The question addressed here is at which pressure the volume per atom of Zr2Ti4NbN7 (R-3m) equals 10.206 Å³ to within 0.020 Å³. Calculations with PET-MAD-S 1.6 in UPET are used to answer it. The available runs are restricted to the settings 0, 3, 6 and 12 GPa.

Starting at 0 GPa, the calculation returns 10.457 Å³. It is known that pressure lowers the volume per atom. With the present value too high, the appropriate next setting is 3 GPa, and it gives 10.329 Å³. From the last two runs, a linear estimate puts the target at approximately 5.9 GPa. The next run is therefore at 6 GPa, the nearest setting available, and gives 10.209 Å³. With this result the target of 10.206 Å³ is met within the tolerance, and the search ends.